## Formation energy among crystals of three elements

Given 15 crystals of three elements, we look for one whose formation energy equals -2.54 eV/atom within 0.10 eV/atom, calculating candidates one by one with SevenNet-l3i5 in SevenNet 0.13.0. The candidates and their known mean atomic masses:

```
candidate     structure  mean atomic mass (u)
Zn3Cu2O5            R3m                    40
TiBO3              R-3c                    21
CrAlFe2         Heusler                    48
Zr3HfSe8           Pmmm                    90
MgGeO2             R-3m                    32
TiWN2            P4/mmm                    65
ZrRuN2            P-3m1                    55
RbCuSe     half-Heusler                    76
TiTaC2           P4/mmm                    63
PdPtSi2          Pmc2_1                    89
Cs2RbF3          I4/mmm                    68
PtIrW2             Pmm2                   189
CuSiO3           Pmn2_1                    28
In8CdAu            C222                   123
Si2Ge3Pb          I-4m2                    80
```

Among crystals of three elements, a higher mean atomic mass mostly goes with a higher formation energy, according to earlier results. The search uses this rule.

1. For In8CdAu, the first candidate, the calculation gives -0.07 eV/atom.
2. The value exceeds the target, so the choice moves to a lower mean atomic mass. TiBO3 (21 u) gives -2.60 eV/atom.

Since this agrees with the target -2.54 eV/atom, the crystal sought has been found.